Finding the biaxial strain in the (0001) plane that brings W2Si (P-31m) to a chosen extinction coefficient at 193 nm

To find where the extinction coefficient at 193 nm of W2Si (P-31m) comes to 2.62, within 0.01, we vary the biaxial strain in the (0001) plane and calculate each setting with r2SCAN in VASP 6.6.1. Each candidate setting must come from this list: -2, -1, 0, +1 and +2 %.

We start at 0 % and obtain 2.65. Too high. To find the direction, we add a run at +1 % and obtain 2.68. A linear estimate places the target around -1.0 %. We take the nearest setting, -1 %, and obtain 2.64. Fitting a straight line to the last two runs, we expect the target at about -2.0 %. The run at -2 %, the nearest setting, returns 2.61. This result lies close enough to the target of 2.62, and the search ends after four runs.